The question is at which biaxial strain in the (0001) plane the volume per atom of Si11Sn (R3) reaches 21.143 Å³. A tolerance of 0.080 Å³ is allowed. Calculations with LDA in the unnamed code answer it. The search is limited to the settings 0, +1.5, +3 and +4.5 %.

A run at 0 % comes first. It returns 20.615 Å³. The value so far is too low. We know that stretching a crystal usually gives it more volume. The next setting is therefore +1.5 %. It gives 21.128 Å³. This matches the target of 21.143 Å³ within the tolerance. The search ends after two runs.